Crystals of three elements: selection by band gap

Target: a band gap of 3.64 eV, within 0.10 eV, among 10 crystals of three elements. Each candidate is calculated separately with PBE in GPAW. The calculations used structures previously relaxed with PBEsol. The following table gives the mean atomic mass, known beforehand, for every candidate.

```
candidate         mean atomic mass (u)
HfSiC2 (R3m)                      57.6
Li2SeO4 (Cmcm)                    22.4
AlB3As4 (P-43m)                   44.9
Sb4N3F3 (C2/m)                    58.6
Hg2TeSe (Pmc2_1)                 151.9
K5AgS3 (P-62m)                    44.4
Na2CrO4 (Cmcm)                    23.1
ZrHfN (Cmmm)                      94.6
FeAgAs (P4/nmm)                   79.5
AgNbO3 (R3c)                      49.8
```

Earlier results for crystals of three elements show that those with a higher mean atomic mass mostly have a smaller band gap. This guides the choice of candidates.

The first candidate is ZrHfN. Its band gap comes out as 0.00 eV. Too low. Moving to a lower mean atomic mass, Li2SeO4 (22.4 u) is calculated next and gives 3.62 eV. This crystal satisfies the tolerance for the target value 3.64 eV, which ends the search after two runs.